The task is to find the pressure at which Sr2ZrTiO6 (P4/mmm) has a mean nearest-neighbour distance of 2.1327 Å, to within 0.0010 Å. Calculations with CHGNet 0.3.0+D3(BJ), performed in the chgnet package, provide the answer. Calculations can be carried out only at the following settings: 0, 1.5, 3 and 6 GPa.

We begin at 0 GPa and obtain 2.1566 Å. Because the current value is too high and pressure usually brings the atoms closer together, the setting is moved accordingly. The run at 1.5 GPa gives 2.1499 Å.

A straight line through the last two runs reaches the target at about 5.4 GPa. The nearest available setting is 6 GPa, which gives 2.1321 Å. Since this is within the tolerance, the search is complete.